# Screening of films that contain strontium for a target surface energy

To identify which of 8 films that contain strontium reaches a surface energy of 0.676 J/m² within 0.030 J/m², the surface energy is calculated candidate by candidate with PBEsol as implemented in Quantum ESPRESSO.

The following table lists the candidates together with their mean nearest-neighbour distance, taken from earlier calculations.

| candidate | crystal structure | film | mean nearest-neighbour distance (Å) |
|---|---|---|---|
| BaSrPI(11-20) | R3m | 9.2 Å | 3.032 |
| Ba2SrSi6(11-20) | P-3m1 | 4.0 Å | 2.677 |
| Sr2PdO3(010) | Immm | 7.9 Å | 2.152 |
| SrAl2InSb(11-20) | P3m1 | 4.5 Å | 2.821 |
| Sr3As4(010) | Fdd2 | 8.9 Å | 2.753 |
| SrPd2Ge2(100) | I4/mmm | 8.7 Å | 2.606 |
| SrRuO3(001) | Pnma | 11.1 Å | 2.036 |
| SrSiN2(010) | P2_1/c | 3.6 Å | 1.844 |

Among films that contain strontium, a larger mean nearest-neighbour distance has been found in earlier results to go mostly with a lower surface energy, and the selection was guided accordingly. The search is begun with SrRuO3(001), giving 1.265 J/m². This result is too high, so a crystal with a larger mean nearest-neighbour distance is taken next: Sr3As4(010), with a mean nearest-neighbour distance of 2.753 Å. It gives 0.554 J/m². The last two results, joined by a straight line, indicate a mean nearest-neighbour distance of approximately 2.630 Å. The candidate closest to this, SrPd2Ge2(100) (2.606 Å), gives 1.045 J/m². A straight line through the last two results places the target at a mean nearest-neighbour distance of about 2.716 Å. Of the remaining candidates, Ba2SrSi6(11-20) comes nearest (2.677 Å) and gives 0.750 J/m². After four runs, the search was concluded without a match. A mean nearest-neighbour distance between 2.677 Å and 2.753 Å is indicated for the sought crystal by the guiding rule and the data collected, but no untried candidate lies within that range. The nearest result was that of Ba2SrSi6(11-20), 0.750 J/m².